## The biaxial strain in the (001) plane at which SiGeO4 (P-42_1m) reaches a given volume per atom

The task here is to find the biaxial strain in the (001) plane at which the volume per atom of SiGeO4 (P-42_1m) comes to 8.66 Å³, within 0.02 Å³. We answer it by calculation with r2SCAN in VASP 6.6.1. For this question the available settings are -0.8, 0, +0.8 and +1.6 %, and the answer must be drawn from among them.

Starting at 0 %, we find 8.55 Å³. The value so far is too low. Since stretching a crystal usually gives it more volume, the next setting lies on the side that corrects this, and it is +1.6 %. It gives 8.75 Å³.

By a linear estimate from the two latest runs the target lies at about +0.88 %, so the next run is made at +0.8 %, the nearest setting available. It gives 8.65 Å³. That is within the tolerance, and the search stops here.